The aim was to find the biaxial strain in the (001) plane at which the band gap of SrCaTi2O6 (Cmmm) reached 2.322 eV, within 0.009 eV. This was answered with RPBE+U calculations in the unnamed code. The set of settings was fixed in advance at -2, -1, 0, +1 and +2 %, so runs could be made at these values only.

At −1 %, the first run gave 2.356 eV. The result exceeded the target, but a single run gave no direction. A second run at +1 % gave 2.272 eV. A linear estimate from the last two runs put the target at about −0.2 %. The run was made at 0 %, the nearest available, and gave 2.318 eV. The value lay within the tolerance, which ended the search.

All runs described above are listed below in the order in which they were made.

```
strain (%),band gap (eV)
-1,2.356
1,2.272
0,2.318
```